## Locating the biaxial strain in the (100) plane that yields a desired volume per atom for SnO2 (rutile)

We determine the biaxial strain in the (100) plane at which SnO2 (rutile) attains a volume per atom of 12.185 Å³ to within 0.010 Å³, using LDA in SIESTA 5.4.2. Calculations are available only at -2.25, -1.5, -0.75 and 0 %.

The search begins at -2.25 %, with a result of 11.996 Å³. The value obtained so far is too low. It is known that stretching a crystal usually gives it more volume, so the search moves to -1.5 % and obtains 12.073 Å³.

A straight line through the last two runs reaches the target at about -0.41 %. The nearest available setting, -0.75 %, gives 12.137 Å³. Linear estimation from the two latest runs gives about -0.19 %. The nearest available setting is 0 %, which returns 12.190 Å³. This value falls inside the tolerance, which concludes the search.

The runs, in the order carried out, are collected in the following table.

\begin{tabular}{lr}
\hline
strain (\%) & volume per atom (Å³) \\
\hline
-2.25 & 11.996 \\
-1.5 & 12.073 \\
-0.75 & 12.137 \\
0 & 12.190 \\
\hline
\end{tabular}